### Data on AlGa3In2As6 (C2): effective hole mass versus share of As replaced by P

Calculations with PBE+D3 in GPAW 26.7.0 were used to determine at which share of As replaced by P the effective hole mass of AlGa3In2As6 (C2) comes to 0.186 mₑ, within 0.007 mₑ. The calculations start from structures that had already been relaxed with PBE. Runs are available at 16.7, 50, 83.3 and 100 % and at no other settings, which means the setting in question can only be one of these.

At 100 %, the first value obtained is 0.205 mₑ.

The first run sat at one end of the available settings, and its value came out too high. That left settings on one side only, so the search moved to 50 %, which gave 0.132 mₑ.

A linear estimate from the last two results places the target near 87 %. The closest setting available is 83.3 %, where the value is 0.184 mₑ.

This lies within the tolerance, so the search ends here after three runs.